Question: at which pressure does the density of BP (wurtzite) reach 3.12 g/cm³, within 0.01 g/cm³? We answer this with r2SCAN calculations in VASP. Runs can be done at 0, 2, 4 and 8 GPa and nowhere else. Any answer has to come from one of these settings.

The first run, at 0 GPa, gives 2.98 g/cm³.

The last result is too low. The relevant physics is that pressure raises the density. 4 GPa lies on the side this suggests. Its result is 3.05 g/cm³.

A straight line through the last two points hits the target near 8.0 GPa. Running at 8 GPa, the closest setting, gives 3.11 g/cm³.

That is within the tolerance of the target. The search ends here.